The aim is to establish the pressure for which the volume per atom of AgBr (rock salt) lies within 0.100 Å³ of 22.043 Å³. To this end, runs at several settings were made with PBEsol in VASP. Calculations can be performed only at the following settings: 0, 2, 4, 6 and 8 GPa.

Starting at 4 GPa, one obtains 21.403 Å³. At this stage the result is too low. It is known that pressure lowers the volume per atom, and the search therefore moves to 0 GPa, where the value is 22.821 Å³. On a linear estimate from the preceding two runs, the target should be met near 2.2 GPa. The next run is at 2 GPa, the nearest setting available, and gives 22.054 Å³. The run at 2 GPa, giving 22.054 Å³, satisfies the target of 22.043 Å³. In all, three runs were made.